Problem: at which pressure does the volume per atom of AlSb (zinc blende) reach 29.247 Å³, within 0.050 Å³? I answer this with WC calculations in SIESTA 5.4.2. For the calculations, I am limited to 0, 0.5, 1 and 2 GPa.

At 2 GPa I obtain 28.543 Å³. With the value too low, I use the fact that pressure lowers the volume per atom and pick 1 GPa next. This gives 29.020 Å³. A straight line through the last two runs reaches the target at about 0.52 GPa. The nearest available setting is 0.5 GPa, which gives 29.277 Å³. With this I have met the target of 29.247 Å³ after three runs.